Screening crystals of three elements for a target band gap

Which crystal should we pick? The candidates are 10 crystals of three elements. The goal is a band gap of 2.91 eV, within 0.10 eV. We compute the band gap of each candidate separately, with vdW-DF-cx in VASP. Keep in mind where the structures come from. They were relaxed earlier with PBEsol.

The mean atomic mass needs no new calculation. Here are the known values for all candidates.

| candidate | structure | mean atomic mass (u) |
|---|---|---|
| ZrHfO4 | R-3m | 55.62 |
| ScGaO3 | P6_3/mmc | 32.54 |
| GeSn3O8 | P-4m2 | 46.40 |
| Ga3SbAs2 | P3m1 | 80.13 |
| GaIn3P4 | Cm | 67.26 |
| TiTaRu2 | Heusler | 107.74 |
| Rb2Ni3S4 | Fmmm | 52.81 |
| ScTaRu2 | Heusler | 107.01 |
| Si3CO8 | P-4 | 18.69 |
| GeSnO4 | I4_1md | 42.56 |

We can use a trend seen in crystals of three elements. Those with a higher mean atomic mass mostly have a smaller band gap.

We start with ScTaRu2. The result is 0.00 eV.

Since the value is too low, a crystal with a lower mean atomic mass is chosen next. This is GaIn3P4, with 67.26 u, and it gives 0.67 eV.

To bring the value up, the next candidate has a lower mean atomic mass: ScGaO3 (32.54 u). The result is 2.93 eV.

The search ends here. ScGaO3 comes out at 2.93 eV, which meets the target of 2.91 eV.